We have 13 crystals of space group Cm. We look for one with a band gap of 1.214 eV, within 0.100 eV. Each candidate is calculated separately with PBE, using Quantum ESPRESSO 7.5. The mean atomic mass is known in advance for each crystal. Here are the values.

```
candidate,mean atomic mass (u)
Cd5Te3Se2,110.3
Ga2AsP,61.3
AlB3N4,14.4
NaAgN2O4,27.9
GaInBN3,39.6
Al12Sb3As8P,55.0
AlGa3Au2P6,68.0
Ge2Sn2Te3S,99.7
SiGeSn,73.1
MnFe5Co,56.2
La2LuAlO6,57.6
MgZnCd2O4,47.3
Ca4B3SbO10,26.4
```

Among crystals of space group Cm, a higher mean atomic mass mostly goes with a smaller band gap. This is known from earlier results, and it guides our choice.

We start with SiGeSn. The result is 0.000 eV.

Too low. We move to a lower mean atomic mass and choose MgZnCd2O4 (47.3 u). This gives 0.563 eV.

Draw a straight line through the last two points. It meets the target near a mean atomic mass of 17.5 u. The closest remaining candidate is AlB3N4 (14.4 u). The result is 4.574 eV.

The last two results define a straight line. On it, the target falls at a mean atomic mass of about 42.0 u. GaInBN3 comes closest, with 39.6 u, and gives 1.243 eV.

So this is the crystal we wanted. The search took four runs.